The aim is the share of S replaced by N at which the lattice parameter a of Sc2SnS4 (P4/mmm) comes to 5.187 Å, within 0.002 Å. The runs use PET-OMat-S in UPET. Only the settings 0, 6.25, 12.5 and 25 % can be computed.

At 25 %, the first run yields 5.181 Å. Starting from an end of the range gave a value that was too low. All remaining settings lie on one side, and 12.5 % is next. The result is 5.186 Å. That result meets the target of 5.187 Å within the tolerance. The search stops after two runs.